## The mean nearest-neighbour distance of crystals of space group Pmn2_1: a search for a target value

Here we search among crystals. There are 11 crystals of space group Pmn2_1 to choose from. We want a mean nearest-neighbour distance of 2.1559 Å (within 0.0200 Å). Each calculation uses VASP 6.6.1 with PBE and covers one candidate.

We already know the mean atomic mass for every candidate. Here it is:

| candidate | mean atomic mass (u) |
|---|---|
| WSnO5 | 55 |
| VCo2NiSi2 | 47 |
| ZrTiN | 51 |
| Nb2VN3 | 46 |
| Ti2Ni2SiGe | 52 |
| Ti2PdPtSi2 | 76 |
| CoAgSnSb | 102 |
| FeAuSi2 | 77 |
| WGeO4 | 53 |
| AuIrGe2 | 134 |
| TiSnO4 | 38 |

For crystals of space group Pmn2_1, past results show a trend. When the mean atomic mass is higher, the mean nearest-neighbour distance is mostly larger as well. We let this guide the search. The first candidate is Ti2Ni2SiGe. Its mean nearest-neighbour distance comes out at 2.4223 Å. Above the target, so the next candidate should have a lower mean atomic mass. TiSnO4, at 38 u, gives 2.0083 Å. From a straight line through the last two results, we expect the target near a mean atomic mass of 43 u. Among those left, Nb2VN3 is nearest, with 46 u. There we get 2.1550 Å. This crystal meets the target, 2.1559 Å, and we stop after three runs.